Selection of a crystal with a given effective hole mass from crystals of space group C2

An effective hole mass of 2.317 mₑ, within 0.100 mₑ, is looked for among 14 crystals of space group C2. Candidates are calculated singly with PBE in Quantum ESPRESSO 7.5.

The minimum direct gap of each candidate, known from earlier calculations, is listed in the table below.

| candidate | minimum direct gap (eV) |
|---|---|
| Na2AlInSi4O12 | 4.3 |
| SiGe3O8 | 3.7 |
| ZnGa4HgS8 | 1.6 |
| K6TaNbSe16 | 0.7 |
| Al4N3F3 | 3.1 |
| Si3CO8 | 5.8 |
| Al2B3P5 | 1.7 |
| SnCO4 | 2.3 |
| Al2B3As5 | 1.6 |
| Sc4AlGaN6 | 1.5 |
| Ca2WMoO8 | 3.3 |
| Sb2AsPO10 | 2.2 |
| Al2B3Sb5 | 1.3 |
| Bi2AsPO8 | 3.6 |

For crystals of space group C2, earlier results indicate that the effective hole mass is mostly larger when the minimum direct gap is larger. This trend was applied when selecting candidates.

The search is started with SiGe3O8. Its effective hole mass is found to be 2.956 mₑ.

The value lies above the target, and a candidate with a smaller minimum direct gap is taken: Ca2WMoO8 (3.3 eV), which gives 3.613 mₑ.

Against the rule of thumb, Ca2WMoO8 led further from the target, which shows that more than the minimum direct gap matters. The search is continued nonetheless. With the result above the target, Sb2AsPO10 is calculated next, as its minimum direct gap of 2.2 eV is smaller. This yields 2.411 mₑ.

The search is complete at this point. The crystal sought is this one, found after three runs.